The question: at which share of Ge replaced by Si does the lattice parameter c of GeSeS (Pc) reach 6.152 Å, within 0.010 Å? We answer it with PET-OMAD-S+D3(BJ) calculations in UPET. The available settings are 0, 25, 50, 75 and 100 %. No other values can be run.

At 100 %, the first run gives 5.926 Å. As the first run was made at an end of the range and fell short, there is just one direction left to explore. Trying 75 % gives 5.987 Å. The last two runs define a straight line. It meets the target at roughly 7 %. At 0 %, the nearest setting, we get 6.145 Å. This is within the tolerance. The search ends after three runs.